Here is the question. Which of these 16 crystals that contain arsenic has a formation energy of −0.32 eV/atom, within 0.02 eV/atom? We calculate the formation energy one candidate at a time, with PBEsol+D3(BJ) in SIESTA. One thing is known in advance: the mean atomic mass. This table gives it for each candidate.

```
candidate          mean atomic mass (u)
GaIn4Sb3As2 (Cm)                  104.4
AlGa6Sb2As5 (Cm)                   76.0
In5As2P3 (R3m)                     81.7
Ca3As2O8 (R-3m)                    30.6
GaIn4SbAs4 (Imm2)                  95.0
Al5As2P3 (I-4m2)                   37.8
AlInSbAs (P-4m2)                   84.6
MgGeAs2 (I-42d)                    61.7
In3As2P (Imm2)                     87.5
In4SbAs2P (Amm2)                   95.2
In3AsPN (Imm2)                     77.4
AlIn2SbAs2 (Imm2)                  88.0
Ga2InAs3 (Imm2)                    79.8
AlGa6As5P2 (Cm)                    63.0
Al5As4N (R3m)                      44.9
Bi4AsTe4Br (C2/m)                 150.1
```

For crystals that contain arsenic, a higher mean atomic mass mostly goes with a higher formation energy. That is what earlier results show. So it guides which candidate we pick. We calculate GaIn4SbAs4 first and get −0.14 eV/atom. That is too high. So we want a crystal whose mean atomic mass is lower. We take AlInSbAs, with a mean atomic mass of 84.6 u. It gives −0.11 eV/atom. With AlInSbAs, we got further from the target. The rule of thumb did not hold here. The mean atomic mass clearly is not the whole story. As the result was above the target, the next candidate needed a lower mean atomic mass. AlGa6Sb2As5, with 76.0 u, gave −0.21 eV/atom. Draw a straight line through the last two results. It puts the target at a mean atomic mass of about 66.5 u. Of the crystals left, AlGa6As5P2 comes nearest, at 63.0 u. It gives −0.32 eV/atom. AlGa6As5P2 meets the target. It gives −0.32 eV/atom. The search took four runs.